**The longitudinal speed of sound of crystals that contain copper and a search for a chosen value**

I tried to identify which of 10 crystals that contain copper has a longitudinal speed of sound matching 4.6 km/s within 0.1 km/s. For this I ran r2SCAN calculations in the unnamed plane-wave code, one candidate at a time.

Earlier calculations give the volume per atom for every candidate. I list them below.

```
candidate	volume per atom (Å³)
Li3Cu (Cu3Au type)	15.1
V7Cu (I4/mmm)	13.0
Al3CuIr (P3m1)	15.2
Sc2InCu3O6 (C2/m)	13.1
AlCuIr (P3m1)	13.5
Al2CuAu (P3m1)	15.2
CuSe (zinc blende)	20.1
YSc3Cu4 (Im-3m)	17.9
InCuAg (half-Heusler)	19.1
Al6Cu3PtRu2 (P4/mmm)	13.3
```

I chose the next candidate based on earlier results for crystals that contain copper, where a larger volume per atom usually comes with a lower longitudinal speed of sound.

The search started with Al3CuIr, whose longitudinal speed of sound turned out to be 5.9 km/s. This was too high, so I chose a crystal with a larger volume per atom next: InCuAg, whose volume per atom is 19.1 Å³. It gave 3.5 km/s. Using the last two results for a linear estimate, I expected the target at a volume per atom of about 17.3 Å³. Among the remaining crystals, YSc3Cu4 with 17.9 Å³ was the nearest, and its result was 5.2 km/s. In the end, the search gave no crystal in the range I needed. My results and the search rule placed the wanted volume per atom between 17.9 Å³ and 19.1 Å³, and none of the candidates still open to me has a value there. The nearest result I obtained belongs to YSc3Cu4, with 5.2 km/s.